This page records a search among 13 crystals of three elements for a longitudinal speed of sound of 3.9 km/s (tolerance 0.2 km/s). Each candidate was calculated individually with revPBE as implemented in GPAW 26.7.0. Each candidate is listed below together with its known mean atomic mass.

```
candidate,mean atomic mass (u)
GaBP2 (P3m1),35.6
CsPbI3 (cubic perovskite),144.2
InAlSb2 (P-4m2),96.3
VAlFe2 (Heusler),47.4
Mg4GeSn (P4/mmm),48.1
LiZnAs (half-Heusler),49.1
YPtBi (half-Heusler),164.3
RbPbI3 (cubic perovskite),134.7
YNiBi (half-Heusler),118.9
Al2SbAs (P-4m2),62.7
Al2SbAs (P3m1),62.7
GaAlN2 (P-4m2),31.2
GaAlAs2 (P3m1),61.6
```

Within crystals of three elements, the mean atomic mass and the longitudinal speed of sound have mostly moved in opposite directions in earlier results, those with a higher mean atomic mass having a lower longitudinal speed of sound. The next candidate is chosen accordingly.

1. The value obtained for Al2SbAs (P3m1), the starting candidate, is 5.0 km/s.
2. The value lies above the target. InAlSb2, whose mean atomic mass is higher at 96.3 u, is therefore calculated next and gives 3.9 km/s.

This crystal meets the target within the tolerance and is the one sought.